The question here is at which pressure the lattice parameter a of GeBiSbSe4 (I-4m2) reaches 5.526 Å, within 0.010 Å. I answered it with PBEsol calculations in VASP 6.6.1. I should say that runs are possible at 0, 2, 4 and 8 GPa and at nothing in between.

The first run was at 0 GPa, with a result of 5.712 Å.

The value so far is too high. Since pressure usually shortens the lattice parameters, the next setting belongs on the side that corrects this, so I tried 2 GPa, which gives 5.655 Å.

A linear estimate from the last two runs gives about 6.5 GPa. The next run was therefore at 8 GPa, the nearest available setting, with a result of 5.521 Å.

That meets the target within the tolerance, so there was no need to go further. In all, the search used three runs.